# Tuning the change in volume per atom of AlP (zinc blende) by pressure

For AlP (zinc blende), the pressure is varied until the change in volume per atom comes within 0.300 % of -6.604 %, with each setting calculated in VASP 6.6.1 at the rSCAN level. Runs are restricted to the settings 2, 4, 6 and 8 GPa.

The search is started at 2 GPa, where -2.078 % is found. Because the first run was placed at the end of the available range and its value was too high, the search is restricted to the settings on one side. The next run uses 4 GPa, and -3.964 % is obtained.

The last two runs are joined by a straight line, which meets the target at roughly 6.8 GPa. A run at 6 GPa, the nearest available setting, yields -5.681 %. A straight line through the last two runs reaches the target at about 7.1 GPa. The nearest available setting, 8 GPa, is used next and gives -7.262 %. No setting meets the tolerance. The target of -6.604 % lies between the results for the neighbouring settings 6 GPa and 8 GPa, but neither result is close enough. The closest is 8 GPa, with -7.262 %. A straight line between the two results reaches the target at about 7.2 GPa.